Calculations with PBEsol, run in Quantum ESPRESSO, are used here to find the strain along [100] under uniaxial stress that brings the density of MoPb2O5 (C2/m) to 7.09 g/cm³ within 0.01 g/cm³. Not every setting is open to calculation. Runs can be carried out at 0, +1, +2 and +3 % only.

To begin with, a calculation at 0 % yields 7.15 g/cm³. The result so far is too high, and physics points the way: stretching a crystal usually lowers its density. Moving accordingly to +2 % gives 7.09 g/cm³. Close enough: the search is complete.